Selecting from crystals that contain lead by minimum direct gap

Among 9 crystals that contain lead, we look for one with a minimum direct gap of 0.833 eV, within 0.080 eV. The minimum direct gap is calculated with PBEsol in GPAW for one candidate after another.

For each candidate, the table lists the formation energy from earlier calculations.

| candidate | formation energy (eV/atom) |
|---|---|
| CdPb2Te3 (C2) | −0.3140 |
| Rb2CdPbCl6 (P4/mmm) | −1.4836 |
| Pb2SeS (P-4m2) | −0.2796 |
| CaSn2PbO6 (Fm-3m) | −1.8010 |
| Pb5Te2Se3 (C2/m) | −0.4554 |
| Pb2TeS5 (C2/c) | −0.1521 |
| HfPbO3 (Amm2) | −2.5571 |
| HfAl2PbO6 (R32) | −2.5846 |
| ZrAl2PbO6 (I-42m) | −2.6233 |

Among crystals that contain lead, a higher formation energy has mostly gone together with a smaller minimum direct gap in earlier results, and this guides our choice. We begin with HfAl2PbO6, for which the calculation gives 3.012 eV. This is too high, so we turn to a crystal with a higher formation energy: CdPb2Te3, whose formation energy is −0.3140 eV/atom. It gives 0.957 eV. A straight line through the last two results puts the target at a formation energy of about −0.1770 eV/atom. Among the crystals left, Pb2TeS5 comes nearest, with −0.1521 eV/atom, and it gives 0.815 eV. This value is within the tolerance, so this crystal is the one we wanted.